Among 13 crystals that contain tantalum, one is sought whose maximum zone-centre phonon frequency without LO shift equals 1007 cm⁻¹ within 20 cm⁻¹. The candidates are calculated one after the other with MACE-MPA-0 in MACE 0.3.16. Already known for all candidates is the mean atomic mass, listed in the table below.

```
candidate,structure,mean atomic mass (u)
Ta2WMoSi8,C222,72.2
TaWMoN3,P-6,83.8
Ta2Co3NiRu2,C2/m,99.9
TaCo,CsCl type,119.9
Ta2NbSiC2,P-3m1,84.5
TaNbMo2,Cmm2,116.4
TaNb3CN3,R3m,64.2
SrTaRu2Si2,P4mm,87.8
Ta2Pt3Ir3B2,P4mm,154.5
Ti2TaSi6,C222,49.5
Y2TaAsO8,Cm,46.8
TiTa3Nb4C4,P3m1,84.2
LaTaSi2O8,I-4m2,42.0
```

The choice is guided by earlier results for crystals that contain tantalum: where the mean atomic mass is higher, the maximum zone-centre phonon frequency without LO shift mostly takes a smaller value.

1. For TaNb3CN3, the first candidate, the calculation gives 565 cm⁻¹.
2. The value is too low. Taking Y2TaAsO8 next, whose mean atomic mass is 46.8 u and thus lower, gives 796 cm⁻¹.
3. To raise the result, the search moves to a lower mean atomic mass: LaTaSi2O8, with 42.0 u, gives 1001 cm⁻¹.

This crystal is therefore the one sought, and the search ends.